The question is at which strain along the line at right angles to a shortest lattice vector under uniaxial stress the band gap of GeSb2Te3Se (single layer) comes to 1.537 eV, within 0.010 eV. The runs use PBE0@PBE in GPAW 26.7.0. The crystal structures were relaxed beforehand with PBEsol, a different method. Only the settings 0, +1.2, +2.4 and +3.6 % can be computed.

The first run, at +3.6 %, gives 1.328 eV. The first run used a setting at one end of the range. Its value was too low. Only settings on one side remain. The next run uses +2.4 %. It gives 1.407 eV. The last two runs define a straight line. It meets the target near +0.4 %. The closest setting is 0 %, which gives 1.544 eV. The target 1.537 eV is met within the tolerance. The search ends here.